Screening films with (100) faces that contain arsenic for a desired electron affinity

Calculations with PBE in GPAW 26.7.0 are made for one candidate after another, to find which of 13 films with (100) faces that contain arsenic has an electron affinity of 3.93 eV within 0.03 eV. Earlier calculations give the band gap of each candidate, listed below.

| candidate | crystal structure | film | band gap (eV) |
|---|---|---|---|
| In2AsN(100) | Pmn2_1 | 7.8 Å | 0.725 |
| Al3AsP2(100) | I-4m2 | 3.9 Å | 2.058 |
| GaInSbAs(100) | Pmm2 | 6.6 Å | 0.147 |
| AlGa2As3(100) | I-4m2 | 4.1 Å | 1.612 |
| Ga4InAs5(100) | Imm2 | 8.3 Å | 1.064 |
| Al2GaAs3(100) | Imm2 | 4.1 Å | 1.834 |
| Tl2Ag2AsCl(100) | Pmn2_1 | 9.2 Å | 0.534 |
| GaIn2Sb2As(100) | Imm2 | 8.9 Å | 0.753 |
| AlIn2AsP2(100) | Imm2 | 6.2 Å | 0.698 |
| CuAgAs2Te2(100) | Pmn2_1 | 6.5 Å | 0.692 |
| In3Sb2As(100) | Imm2 | 9.2 Å | 0.734 |
| In2SbAs(100) | Pmn2_1 | 4.5 Å | 1.225 |
| LiBeAs(100) | – | 9 Å, Li at the surface | 1.077 |

Previous calculations on films with (100) faces that contain arsenic show a tendency for the electron affinity to be smaller when the band gap is larger, and this informs the selection.

1. The calculation for GaInSbAs(100), the first candidate, gives an electron affinity of 4.47 eV.
2. The value lies above the target. The next candidate has a larger band gap: GaIn2Sb2As(100), at 0.753 eV, which gives 3.87 eV.
3. A linear estimate places the target at a band gap of about 0.692 eV. Among the remaining candidates, CuAgAs2Te2(100) is nearest with 0.692 eV, and its result is 3.98 eV.
4. As the value is above the target, In3Sb2As(100) is tried next, having a larger band gap (0.734 eV). It yields 3.95 eV.

This crystal is the one sought, and the search ends here.